Finding the pressure that gives Hf3Al3C5 (P6_3/mmc) the wanted mean nearest-neighbour distance

The task is to find the pressure at which the mean nearest-neighbour distance of Hf3Al3C5 (P6_3/mmc) reaches 2.1156 Å, within 0.0009 Å. We answer this with SevenNet-0 calculations in SevenNet 0.13.0. Calculations are limited to this set: 0, 2, 4 and 6 GPa.

The first setting is 0 GPa, which gives 2.1343 Å. We know that pressure usually brings the atoms closer together. With the current value too high, that points towards 2 GPa, and the run there gives 2.1278 Å. The linear estimate from the last two runs is about 5.8 GPa. At 6 GPa, the nearest available setting, we get 2.1157 Å. This is within the tolerance of the target, so the search stops here.